We search 8 crystals of three elements for one with a density of 2.2 g/cm³, within 0.2 g/cm³, computing candidates one by one with PBE in VASP.

Below, every candidate appears with its known mean atomic mass.

| candidate | structure | mean atomic mass (u) |
|---|---|---|
| CdBi3O | P4/mmm | 151.07 |
| MgCdS4 | I4/mmm | 44.16 |
| ZnBe3Se4 | F-43m | 51.04 |
| ScAl4N | Amm2 | 27.82 |
| GeSn2N2 | P31m | 67.61 |
| Tb4WO | P6/mmm | 139.26 |
| BaCdCl4 | I-42m | 65.26 |
| ZrGa2S2 | P-6m2 | 58.96 |

Guiding the search is a trend seen earlier in crystals of three elements, whose members with a higher mean atomic mass mostly show a higher density.

1. The first candidate is MgCdS4, with a density of 3.1 g/cm³.
2. With the result too high, we turn to ScAl4N, which has a lower mean atomic mass (27.82 u). Result: 2.3 g/cm³.

That matches the target of 2.2 g/cm³, and the search among crystals stops here.